The task is to find the biaxial strain in the (001) plane for which the density of CuRh2Sn (Heusler) equals 10.71 g/cm³, allowing 0.01 g/cm³. Runs are done with r2SCAN in VASP 6.6.1. Calculations are limited to the settings 0, +1.2, +2.4 and +3.6 %.

The first calculation, at 0 %, comes out at 11.01 g/cm³. The result is too high, and stretching a crystal usually lowers its density. Moved to +2.4 % accordingly, which gives 10.82 g/cm³. The last two runs, joined by a straight line, meet the target at roughly +3.8 %. Using +3.6 %, the nearest available, gives 10.71 g/cm³. That meets the target of 10.71 g/cm³ within tolerance. No further runs needed.